### Which share of Ti replaced by Zr brings TiOs (CsCl type) to the set lattice parameter c

Target: a lattice parameter c of 5.6185 Å for TiOs (CsCl type), within 0.0200 Å, to be reached by adjusting the share of Ti replaced by Zr. Runs use PET-OMAD-S in UPET. The settings open to us are limited to 0, 33.3, 66.7 and 100 %.

Starting at 0 %: 5.3006 Å. 66.7 % comes next, because the first run, made at an extreme setting, gave too low a value and left settings on one side only. Result: 5.5404 Å.

A straight line through the last two runs reaches the target at about 88 %. The nearest available setting is 100 %, which gives 5.6255 Å. Close enough to 5.6185 Å, and the search stops here.